### ThCr2B6 (Immm): adjusting share of B replaced by F to reach a chosen lattice parameter c

Goal: find the share of B replaced by F at which the lattice parameter c of ThCr2B6 (Immm) reaches 8.509 Å, within 0.020 Å. We run r2SCAN calculations in the unnamed code. We can run the calculations only at 0, 5.56, 8.33 and 16.67 %.

We start at 5.56 % and get 8.443 Å. Below target, direction unknown. Second run at 16.67 %: 8.890 Å.

From the last two runs a straight line gives roughly 7.2 %. We take 8.33 % as the nearest setting. Result: 8.501 Å. The value is close enough to 8.509 Å, so the search closes after three runs.

Here are the runs from this entry, in the order they ran.

| share replaced (%) | c (Å) |
|---|---|
| 5.56 | 8.443 |
| 16.67 | 8.890 |
| 8.33 | 8.501 |